Crystals that contain lithium: identification of a crystal with a specified elastic constant C44

One candidate at a time, PBE+D4 calculations in CP2K are used to find which of 8 crystals that contain lithium reaches an elastic constant C44 of 31.3 GPa, to within 1.0 GPa. Earlier calculations give the volume per atom of all candidates. They are collected in the following table.

| candidate | structure | volume per atom (Å³) |
|---|---|---|
| Li2Te | antifluorite | 22.134 |
| BaLiCl3 | cubic perovskite | 22.858 |
| Li2S | antifluorite | 14.930 |
| Li2Se | antifluorite | 17.463 |
| LiAu | CsCl type | 14.419 |
| BaLiH3 | cubic perovskite | 12.418 |
| Li2CdSiSe4 | I-4 | 23.908 |
| Li2O | antifluorite | 8.086 |

In earlier results for crystals that contain lithium, the elastic constant C44 is mostly lower where the volume per atom is larger. This was taken as a guide for the search among crystals that contain lithium.

The search begins with Li2O, which gives 59.3 GPa. Above target, hence a candidate with a larger volume per atom: Li2Se (volume per atom 17.463 Å³) gives 30.2 GPa. The value falls short of the target. A smaller volume per atom is chosen, that of Li2S (14.930 Å³), giving 36.0 GPa. Result after three runs: the interval from 14.930 Å³ to 17.463 Å³ is indicated for the volume per atom, but no candidate left untried lies inside it. The nearest value was 30.2 GPa, found for Li2Se. The search is recorded as ending without a match.